Target: a minimum direct gap of 1.221 eV, within 0.100 eV. Candidates: 12 crystals that contain boron. Method: LDA in CP2K 2026.2, one candidate at a time.

Earlier calculations give the volume per atom of every candidate. The values are listed below.

```
candidate         volume per atom (Å³)
AlBN2 (R-3m)                     6.604
Al2B4P3N3 (Amm2)                13.277
B3Sb2As (Imm2)                  15.979
Al2GaB3N6 (P3m1)                 8.116
AlB5P3N3 (Amm2)                 12.323
AlB3P4 (Imm2)                   16.898
NaBF4 (Cmcm)                    10.983
AlBP2 (P-4m2)                   15.360
BP (wurtzite)                   11.321
B6As (R-3m)                      8.939
Ga2BAs3 (P3m1)                  19.167
AlGaBN3 (P3m1)                   9.061
```

For crystals that contain boron, earlier results link the two properties. Those with a larger volume per atom mostly have a smaller minimum direct gap. The next candidate is chosen on this basis. The first candidate is BP. Its minimum direct gap comes out as 2.780 eV. Too high. We pick a candidate with a larger volume per atom, Al2B4P3N3 (13.277 Å³). The result is 1.231 eV. The search is complete. This is the crystal it was looking for.